This section seeks the pressure for which LaLuAl2O6 (P4/mmm) attains a lattice parameter a of 3.6583 Å, allowing a deviation of 0.0030 Å. The lattice parameter a is calculated with HSE06 using VASP 6.6.1. Runs were possible at 0, 3, 6 and 12 GPa only, and the discussion below is confined to these settings.

A first run is made at 0 GPa, yielding 3.7190 Å. At 6 GPa, the calculation gives 3.6876 Å. This setting was selected because the preceding value was too high and because pressure usually shortens the lattice parameters. A linear estimate based on the last two runs places the target near 11.6 GPa. The closest setting that can be used is 12 GPa, and there the result is 3.6585 Å. As this value is within the tolerance of the target, the search is concluded, having required three runs in total.